## Locating the biaxial strain in the (100) plane that yields the required density in FeCoNi (I4mm)

Runs with PBE in VASP are used to determine the biaxial strain in the (100) plane at which FeCoNi (I4mm) has a density of 8.680 g/cm³, within 0.020 g/cm³. Runs can be carried out at -2, -1, 0, +1 and +2 %, and nowhere in between.

The search begins at 0 %, which gives 8.580 g/cm³. At this stage the result is too low. It is known that stretching a crystal usually lowers its density, so the search moved to -2 %, which gave 8.766 g/cm³. A linear estimate from the last two runs puts the target at roughly -1.1 %. The closest setting available is -1 %, and it gives 8.673 g/cm³. The result is within the tolerance, and no further runs are needed.